At which share of Sb replaced by As does the lattice parameter c of YSb (rock salt) reach 5.8236 Å, within 0.0200 Å? We answer this with PBE calculations in VASP. We can only run the calculations at 0, 33.3, 66.7 and 100 %.

Starting at 33.3 % yields 6.0980 Å.

The result is above the target. A single run cannot tell the direction, so the next one is at 0 %. It gives 6.2041 Å.

This step moved away from the target. A run at 66.7 %, on the opposite side, gives 5.9760 Å.

That is closer, but not there yet. Going further, to 100 %, gives 5.8252 Å.

That matches 5.8236 Å within the tolerance, and the search is done.